### AlCuPtRh (F-43m): determination of the pressure that yields a specified volume per atom

The target is a volume per atom of 13.765 Å³ ± 0.030 Å³ for AlCuPtRh (F-43m). The pressure is varied, and each setting is evaluated with SevenNet-0 in SevenNet 0.13.0. Of all conceivable settings, runs are possible only at 0, 3, 6 and 9 GPa.

An initial calculation at 0 GPa resulted in 13.982 Å³. As the result is too high and pressure lowers the volume per atom, the search was moved accordingly. With 6 GPa, 13.595 Å³ was obtained.

From a straight line through the last two points, the target is expected at approximately 3.4 GPa, so the nearest available setting, 3 GPa, was used next, giving 13.781 Å³. With this result inside the tolerance, the search was concluded after three runs.